Finding the thickness of a film with (010) faces that gives Cd4Te2SeS (Cm) a chosen electron affinity

Which thickness of a film with (010) faces yields an electron affinity of 4.028 eV (within 0.030 eV) for Cd4Te2SeS (Cm)? We answer with PBE calculations in CP2K. The calculations start from structures already relaxed with PBEsol. Runs are possible at 4.4, 6.6, 8.8 and 11 Å, and at no other setting.

We begin with 11 Å. The result is 4.130 eV. The run at the extreme setting returns a value above the target. This leaves settings on one side only, and the next candidate there is 6.6 Å. It yields 3.872 eV. The target lies between the results at 6.6 Å and 11 Å, so we run at 8.8 Å, between them. It gives 4.017 eV. The run at 8.8 Å gives 4.017 eV and meets the target.